**Screening crystals that contain aluminium for a target volume per atom**

Among 12 crystals that contain aluminium, one with a volume per atom of 19.6 Å³ (tolerance 0.6 Å³) is sought. Candidates are calculated one after the other with PBE in VASP.

Each candidate's mean atomic mass, which is known beforehand, is given below.

```
candidate           mean atomic mass (u)
Li2AlO (P-3m1)                     14.22
Al3BAs4 (C2)                       48.93
AlGa2N3 (Imm2)                     34.74
LuAl3N4 (Pm-3m)                    38.99
CaAlO (Immm)                       27.69
Al3Te3H (Pm-3m)                    66.39
Al4Sn3 (Pm-3m)                     66.29
Al3N (P3m1)                        23.74
Al2H5 (P-6m2)                       8.43
AlIn2B2As (Cm)                     58.86
Sc2Al3As3 (P4/mmm)                 49.45
Al3P5 (Pm-3m)                      29.48
```

Since earlier results for crystals that contain aluminium show that a higher mean atomic mass mostly goes with a larger volume per atom, the mean atomic mass serves as a guide in this search.

The search begins with Al4Sn3. Its calculated volume per atom is 26.9 Å³. Since the value is too high, the next candidate is AlGa2N3, with a lower mean atomic mass of 34.74 u. Its result is 11.4 Å³. From a linear estimate through the last two results, the target lies near a mean atomic mass of 51.43 u. The closest remaining candidate is Sc2Al3As3, at 49.45 u, which gives 19.3 Å³. This is the crystal that was looked for, so the search ends here.